Finding the thickness of a hydrogen-capped film with (111) faces at which C (diamond) reaches a given minimum direct gap

The question was which thickness of a hydrogen-capped film with (111) faces gave C (diamond) a minimum direct gap of 3.33 eV, within 0.01 eV. It was answered with calculations using r2SCAN in VASP. Structural relaxation had been done earlier with PBEsol, and those structures were used as input. Only the settings 6.2, 8.2, 10.3 and 12.3 Å were available for the runs.

A first calculation was made at 10.3 Å. The result was 3.21 eV. As the value fell short of the target and one run could not show the direction, a second run was made at 8.2 Å. It returned 3.26 eV. Continuing in the same direction, the next run was made at 6.2 Å. The result was 3.33 eV. The result lay close enough to the target of 3.33 eV, so the search stopped here.

For reference, the runs described above are listed below in the order in which they were made.

```json
[
  {"thickness (Å)": 10.3, "minimum direct gap (eV)": 3.21},
  {"thickness (Å)": 8.2, "minimum direct gap (eV)": 3.26},
  {"thickness (Å)": 6.2, "minimum direct gap (eV)": 3.33}
]
```